Tuning the density of SiC (R3m) by biaxial strain in the (0001) plane

Calculations with r2SCAN in the unnamed code were used to locate the biaxial strain in the (0001) plane at which the density of SiC (R3m) came to 3.18 g/cm³, within 0.01 g/cm³. Only the settings -1.6, -0.8, 0, +0.8 and +1.6 % were available for the calculations.

A first calculation was performed at 0 % and yielded 3.22 g/cm³. The next step followed from the fact that stretching a crystal usually lowers its density. Given that the value so far was too high, +1.6 % was evaluated and produced 3.13 g/cm³.

Drawing a straight line through the last two points gave an estimate of about +0.71 %. The nearest available setting was +0.8 %, which gave 3.18 g/cm³. With this value within the tolerance, the search ended.